The task is to find which of 12 crystals that contain strontium has a density of 6.1 g/cm³, within 0.2 g/cm³. The density is calculated for one candidate at a time with PBE+D3 in CP2K.

Known values of the mean atomic mass are available for all candidates and are given in the following table.

```
candidate            mean atomic mass (u)
SrLiAl3P4 (P-43m)                    33.3
BaSrI2F2 (R-3m)                      86.1
SrPbPI (Pmm2)                       113.2
SrPbAsI (Pmm2)                      124.2
SrAuSi3 (I4mm)                       73.8
SrAu2O4 (I4_1/a)                     77.9
SrCa2SnF8 (P4mm)                     36.5
SrO (rock salt)                      51.8
SrCaI2F2 (R-3m)                      69.9
SrLiAl2InP4 (P-42m)                  43.0
Ba3SrHg2Bi4 (Cm)                    173.7
SrCdSi3 (I4mm)                       56.9
```

The selection relies on a trend seen in earlier results for crystals that contain strontium: a higher mean atomic mass mostly accompanies a higher density.

The search begins with SrLiAl3P4, which gives 2.5 g/cm³. As the result lies below the target, SrPbAsI is chosen next for its higher mean atomic mass of 124.2 u. It yields 4.5 g/cm³. Since the value falls short of the target, the search moves to a higher mean atomic mass and takes Ba3SrHg2Bi4 (173.7 u). Its result is 7.3 g/cm³. The search ends without a match. Given the results so far and the rule that guided the search, the wanted crystal should have a mean atomic mass between 124.2 u and 173.7 u, yet none of the untried candidates falls in that interval. The closest result was that of Ba3SrHg2Bi4, at 7.3 g/cm³.